**Finding a crystal with a given maximum zone-centre phonon frequency without LO shift among crystals of space group R-3m**

Which crystal has a maximum zone-centre phonon frequency without LO shift of 172.88 cm⁻¹, within 20.00 cm⁻¹? There are 16 crystals of space group R-3m to choose from. We calculate the maximum zone-centre phonon frequency without LO shift for one at a time, with LDA in VASP 6.6.1. We already know the bulk modulus of every candidate from earlier calculations. The values are as follows.

| candidate | bulk modulus (GPa) |
|---|---|
| CdGeN2 | 204.47 |
| SrCdO2 | 127.92 |
| LiAlTe2 | 42.40 |
| Ba2NCl | 51.69 |
| Pb2SeS | 62.97 |
| Sr2NCl | 60.55 |
| SrCaO2 | 114.57 |
| NaTlF4 | 71.95 |
| RbYTe2 | 33.55 |
| NaRhO2 | 143.27 |
| SrCaS2 | 62.56 |
| NaInF4 | 76.99 |
| LaCuO2 | 119.29 |
| Cs2ICl | 15.92 |
| Li5Br2Cl3 | 37.71 |
| NaYS2 | 53.47 |

Earlier results for crystals of space group R-3m show that those with a higher bulk modulus mostly have a higher maximum zone-centre phonon frequency without LO shift. We use this to choose the next candidate.

First we calculate NaYS2. This gives 277.83 cm⁻¹.

This is too high. So we pick a crystal with a lower bulk modulus: Cs2ICl, with 15.92 GPa. It gives 115.16 cm⁻¹.

A linear estimate from the last two results gives a bulk modulus of about 29.24 GPa. Among the crystals left, RbYTe2 is nearest, at 33.55 GPa. There we get 182.00 cm⁻¹.

This crystal is the one we were looking for.